Calculations with LDA in GPAW are used to find the pressure at which GaInO3 (P6_3/mmc) has a lattice parameter a of 3.2812 Å, to within 0.0020 Å. No settings other than 0, 3, 6 and 9 GPa were considered in the runs.

The first calculation, at 0 GPa, results in 3.3203 Å. The result is too high, and pressure usually shortens the lattice parameters. The next setting is therefore 3 GPa, for which 3.3066 Å is obtained. From the last two runs, a straight line suggests about 8.6 GPa. The closest setting available is 9 GPa, which yields 3.2807 Å. The target of 3.2812 Å is met within the tolerance, and the search is stopped.

The runs are summarised in the following table, in the order in which they were carried out.

```
pressure (GPa)   a (Å)
0               3.3203
3               3.3066
9               3.2807
```